The question is which of 12 crystals of space group I4/m has a density of states near the Fermi level of 1.00 states/eV per atom, within 0.03 states/eV per atom. The density of states near the Fermi level is calculated for one candidate at a time with r2SCAN in VASP 6.6.1. Earlier calculations already give the mean nearest-neighbour distance for every candidate. These values are collected in the following table.

```json
[
  {"candidate": "AlPt4", "mean nearest-neighbour distance (Å)": 2.7229},
  {"candidate": "Sr2CuWO6", "mean nearest-neighbour distance (Å)": 2.0712},
  {"candidate": "Cu4Mo", "mean nearest-neighbour distance (Å)": 2.4897},
  {"candidate": "Sr2NbRuO6", "mean nearest-neighbour distance (Å)": 2.1186},
  {"candidate": "Sr2NbSnO6", "mean nearest-neighbour distance (Å)": 2.1389},
  {"candidate": "Ag4Mo", "mean nearest-neighbour distance (Å)": 2.9021},
  {"candidate": "Cd4HgO5", "mean nearest-neighbour distance (Å)": 2.3363},
  {"candidate": "AlNi4", "mean nearest-neighbour distance (Å)": 2.4407},
  {"candidate": "Ti5Te4", "mean nearest-neighbour distance (Å)": 2.7961},
  {"candidate": "Hf4CrN5", "mean nearest-neighbour distance (Å)": 2.1971},
  {"candidate": "Sr2HfNbO6", "mean nearest-neighbour distance (Å)": 2.1562},
  {"candidate": "Nb5Se4", "mean nearest-neighbour distance (Å)": 2.6371}
]
```

Earlier results for crystals of space group I4/m show that those with a larger mean nearest-neighbour distance mostly have a higher density of states near the Fermi level. This guides the choice of the next candidate.

Starting with Sr2NbRuO6, the density of states near the Fermi level is 0.30 states/eV per atom. Too low, so I pick AlPt4, whose mean nearest-neighbour distance is larger at 2.7229 Å. Its result is 1.01 states/eV per atom. So this is the crystal that fits the target of 1.00 states/eV per atom. The search ends after two runs.